Using GPAW 26.7.0 with r2SCAN, we search for the biaxial strain in the (0001) plane that brings the mean nearest-neighbour distance of Al3As2P (P3m1) to 2.4254 Å within 0.0007 Å. Calculations are available only at 0, +0.5, +1 and +1.5 %.

A first calculation at 0 % yields 2.4150 Å. Because stretching a crystal usually moves its atoms apart, a value that is too low points to +1 %. It gives 2.4258 Å. The result lies within tolerance, so the search stops after two runs. Interpolated, the setting for exactly 2.4254 Å is about +0.963 %.